We want the biaxial strain in the (0001) plane that brings the volume per atom of Ag (hcp) to 18.00 Å³, with a tolerance of 0.03 Å³. To find it, we run calculations with PET-OMat-S in UPET 0.3.1 at several settings. Keep in mind that results can be obtained for -1.5, -0.75, 0, +0.75 and +1.5 % only, so those are the settings we can check.

We start at +1.5 %. The result is 18.14 Å³. With the result too high, we use a piece of physics: stretching a crystal usually gives it more volume. That puts the next setting at +0.75 %, and the calculation gives 17.99 Å³. That is close enough to the target of 18.00 Å³, and we can stop.